Among 14 crystals of three elements, one with an effective hole mass of 2.47 mₑ, within 0.10 mₑ, was sought. The effective hole mass was calculated for one candidate at a time with VASP at the r2SCAN+D4 level. Prior to these calculations, the structures were relaxed with r2SCAN. Values of minimum direct gap from earlier calculations are collected below for all candidates.

```json
[
  {"candidate": "Al3SbAs2 (Cm)", "minimum direct gap (eV)": 1.453},
  {"candidate": "Be7HgTe8 (Pm)", "minimum direct gap (eV)": 1.597},
  {"candidate": "Ba2Bi2O5 (P2_1/c)", "minimum direct gap (eV)": 2.392},
  {"candidate": "Mg5ZnO6 (P-6m2)", "minimum direct gap (eV)": 3.471},
  {"candidate": "SrCu2O2 (I4_1/amd)", "minimum direct gap (eV)": 2.137},
  {"candidate": "Al5GaN6 (P31m)", "minimum direct gap (eV)": 4.432},
  {"candidate": "Al2SiO5 (P-1)", "minimum direct gap (eV)": 6.751},
  {"candidate": "AlIn3N4 (Pm)", "minimum direct gap (eV)": 0.742},
  {"candidate": "Zn5Cd3S8 (P3m1)", "minimum direct gap (eV)": 1.705},
  {"candidate": "BaCu2O2 (I4_1/amd)", "minimum direct gap (eV)": 1.653},
  {"candidate": "Zn5Te3Se2 (Cm)", "minimum direct gap (eV)": 1.589},
  {"candidate": "MgZnSe2 (R3m)", "minimum direct gap (eV)": 2.239},
  {"candidate": "Ca5ZnO6 (P-6m2)", "minimum direct gap (eV)": 2.975},
  {"candidate": "Cd5Te3Se2 (Cm)", "minimum direct gap (eV)": 0.960}
]
```

The selection is guided by earlier results for crystals of three elements, in which a larger minimum direct gap mostly went with a larger effective hole mass. MgZnSe2 was calculated first, yielding an effective hole mass of 0.42 mₑ. The value falls short of the target. Accordingly, Al5GaN6, whose minimum direct gap is larger at 4.432 eV, was calculated next and yielded 0.71 mₑ. Since the last result was too low, a candidate with a larger minimum direct gap was taken. For Al2SiO5 (6.751 eV), 2.41 mₑ was obtained. This crystal meets the tolerance and is recorded as the result of the search, which required three runs.